**Screening of crystals of space group I-4m2 for maximum zone-centre phonon frequency without LO shift**

Which of 11 crystals of space group I-4m2 has a maximum zone-centre phonon frequency without LO shift of 207.54 cm⁻¹, within 20.00 cm⁻¹? The maximum zone-centre phonon frequency without LO shift is calculated for one candidate at a time with PET-OMAD-S in UPET 0.3.1.

The mean nearest-neighbour distance of each candidate, known from earlier calculations, is listed below.

<table>
<tr><th>candidate</th><th>mean nearest-neighbour distance (Å)</th></tr>
<tr><td>SnAs2Te4</td><td>2.87</td></tr>
<tr><td>ScAl2Ga4AsN8</td><td>1.94</td></tr>
<tr><td>Si4GeSn</td><td>2.41</td></tr>
<tr><td>Ga2BSbAs2</td><td>2.34</td></tr>
<tr><td>Zn2CdSe2S</td><td>2.43</td></tr>
<tr><td>In5BiSb4</td><td>2.83</td></tr>
<tr><td>GaIn2Sb3</td><td>2.74</td></tr>
<tr><td>SrCuAgGe2</td><td>2.68</td></tr>
<tr><td>HfMoN</td><td>2.11</td></tr>
<tr><td>GaIn4As5</td><td>2.59</td></tr>
<tr><td>MgCd2Te2S</td><td>2.67</td></tr>
</table>

The choice is guided by earlier results for crystals of space group I-4m2, in which the maximum zone-centre phonon frequency without LO shift is mostly lower where the mean nearest-neighbour distance is larger. The first candidate, SnAs2Te4, gives a maximum zone-centre phonon frequency without LO shift of 136.39 cm⁻¹. To raise the result, GaIn2Sb3, with a smaller mean nearest-neighbour distance of 2.74 Å, is calculated next: 198.90 cm⁻¹. This crystal meets the criterion, and the search concludes after two runs.